Among 12 crystals that contain copper, we look for one with a Debye temperature of 273 K, within 9 K, calculating the Debye temperature with PET-OMat-S in UPET 0.3.1 for one candidate at a time.

We start from the volume per atom values of the candidates, which earlier calculations have already provided.

```json
[
  {"candidate": "TaCoCu (Imma)", "volume per atom (Å³)": 13.19},
  {"candidate": "MnCuAgSnSe4 (I-4)", "volume per atom (Å³)": 25.78},
  {"candidate": "Al2Cu3Ag (P3m1)", "volume per atom (Å³)": 14.09},
  {"candidate": "Ta2CoCuSn2 (P3m1)", "volume per atom (Å³)": 17.09},
  {"candidate": "TaAlCu2 (P4mm)", "volume per atom (Å³)": 14.18},
  {"candidate": "TiTaCuRu (P4mm)", "volume per atom (Å³)": 15.02},
  {"candidate": "Co2NiCu (R-3m)", "volume per atom (Å³)": 11.06},
  {"candidate": "Co6CuPd (Pmm2)", "volume per atom (Å³)": 11.60},
  {"candidate": "BaGa3Cu (I4mm)", "volume per atom (Å³)": 21.98},
  {"candidate": "Co3CuAg2Sn2 (Pmm2)", "volume per atom (Å³)": 15.26},
  {"candidate": "AlCu2Sn3 (Fmm2)", "volume per atom (Å³)": 19.77},
  {"candidate": "BeCu2GeTe3Se (P1)", "volume per atom (Å³)": 24.75}
]
```

Earlier work on crystals that contain copper shows that their volume per atom and Debye temperature mostly move in opposite directions: a larger volume per atom tends to mean a lower Debye temperature. This informs our choice.

First in line is TaCoCu. Its Debye temperature is 356 K.

This is too high, so we turn to a crystal with a larger volume per atom: Ta2CoCuSn2, whose volume per atom is 17.09 Å³. It gives 271 K.

The result falls within the tolerance, so this is the crystal the search was after.